Finding the thickness of a hydrogen-capped film with (10-10) faces that gives C (P6_3/mmc) a target minimum direct gap

At which thickness of a hydrogen-capped film with (10-10) faces does the minimum direct gap of C (P6_3/mmc) come to 2.98 eV, within 0.03 eV? To answer this, r2SCAN+D4 calculations are run in VASP at several settings. The crystal structures used here were relaxed beforehand with PBEsol. Runs are available only at the following settings: 4.3, 6.5, 8.7 and 10.8 Å.

The first run, at 8.7 Å, gives 2.59 eV. This is below the target, and a single run does not show which way to move, so a second run is made at 6.5 Å. It gives 2.74 eV. The last step went the right way but not far enough, so the next run is at 4.3 Å, further on. It gives 2.98 eV. This value matches 2.98 eV within the tolerance, which ends the search.